Using the unnamed code and r2SCAN, a series of runs was performed on BeS (zinc blende) to locate the share of Be replaced by Cu at which its volume per atom equals 14.461 Å³ within 0.100 Å³. Runs can be carried out at 0, 25, 50, 75 and 100 % and at no other settings.

The first run, at 100 %, gives 17.225 Å³. The value from the first run, taken at an end of the range, was too high. Since the search cannot go further in that direction, it proceeds to 50 %, where the value is 15.764 Å³. According to a straight line through the last two values, the target should be met at roughly 5 %. The run at 0 %, the nearest setting available, gives 14.425 Å³. As this lies within the tolerance around the target value, 14.461 Å³, the search stops here after three runs.